The biaxial strain in the (0001) plane required for the in-plane stress of AuGe2SbTe5 (P3m1) to reach 0.5 GPa, within a tolerance of 0.1 GPa, is located by a series of PBE runs in VASP. No settings other than -2, -1, +1 and +2 % were available for the calculations.

The search is started at +2 %, where 1.0 GPa is obtained.

Because more stretching needs more tensile stress and the current value was too high, +1 % was chosen for the next run, giving 0.5 GPa.

With this value, the target of 0.5 GPa is reached within the tolerance after two runs, and the search was stopped.